The task: find one of 9 sheets that contain selenium whose electron affinity is 4.875 eV, within 0.080 eV. We calculate candidates one by one with r2SCAN+D3(BJ) in the unnamed plane-wave code. For each candidate, earlier calculations provide the band gap. We list these values below.

```
candidate,form,band gap (eV)
AsSe2,single layer,2.032
ZrSeS,2 layers,0.869
Zr2Hf3SeS9,2 layers,1.302
TiSn3SeS7,single layer,0.817
AgBiP2Se6,2 layers,1.805
HfSnSeS3,single layer,0.357
MoSeS,single layer,1.679
HfSe2,2 layers,0.856
SbSe2,2 layers,1.118
```

Earlier data on sheets that contain selenium show a trend. Those with a larger band gap mostly have a smaller electron affinity. We let this trend guide the search.

The search begins with TiSn3SeS7, at an electron affinity of 5.957 eV. We need a lower value, so we move to a larger band gap. Zr2Hf3SeS9 has 1.302 eV and gives 5.210 eV. The last two results give a linear estimate: a band gap of about 1.520 eV. We take MoSeS, at 1.679 eV, as the nearest remaining candidate. It gives 4.124 eV. The search ends here without a match. The results so far and the search rule place the wanted band gap between 1.302 eV and 1.679 eV. No untried candidate falls in that range. The closest result is that of Zr2Hf3SeS9, with 5.210 eV.